## Finding the pressure at which Cu2SeS (P-6m2) reaches a target lattice parameter c

The lattice parameter c of Cu2SeS (P-6m2) depends on the pressure. Using WC in SIESTA 5.4.2, we search for the setting that brings it to 16.513 Å, within 0.040 Å. Each run must use one of the following settings: 0, 3, 6, 9 and 12 GPa.

At 0 GPa, the calculation yields 16.754 Å. It is known that pressure usually shortens the lattice parameters. With the present value too high, the search therefore continues with 3 GPa, and the result is 16.522 Å. The result falls within the tolerance, and the search stops after two runs.